A wanted transverse speed of sound within a set of crystals that contain nitrogen

The task is to find, among 15 crystals that contain nitrogen, one whose transverse speed of sound is 2.4 km/s to within 0.1 km/s. Each candidate is calculated in turn with MACE-MPA-0 in MACE. We do know one thing in advance: the mean atomic mass of each candidate, listed below.

| candidate | mean atomic mass (u) |
|---|---|
| Al2Ga2SbN3 (Pm) | 44.6 |
| HfTa2Nb2N5 (I4mm) | 79.6 |
| HfTi3VN5 (Cm) | 44.3 |
| Si3GeN4O2 (P1) | 24.5 |
| ScAl6GaN8 (C2/m) | 24.3 |
| HfTaN (Pmn2_1) | 124.5 |
| Ta2VN3 (P-6) | 75.8 |
| HfTiCrN3 (P3m1) | 53.4 |
| Zr3Hf3N4O6 (Cm) | 60.1 |
| VCoN2 (R-3m) | 34.5 |
| Hf5B4N (R-3m) | 95.0 |
| AlIn3As3N (P3m1) | 76.3 |
| Ta2Nb3VN6 (P3) | 64.6 |
| Hf3N4 (Fd-3m) | 84.5 |
| Zr4NbN5 (I4/mmm) | 52.8 |

For crystals that contain nitrogen, earlier results give a useful rule: the mean atomic mass and the transverse speed of sound mostly move in opposite directions, so a higher mean atomic mass points to a lower transverse speed of sound. We let this guide the search.

The search starts at AlIn3As3N, and the transverse speed of sound we obtain is 2.2 km/s.

To bring the result up, we pick a crystal with a lower mean atomic mass, namely Ta2VN3 at 75.8 u. The calculation gives 2.4 km/s.

That is within the tolerance, so this crystal is the one we wanted.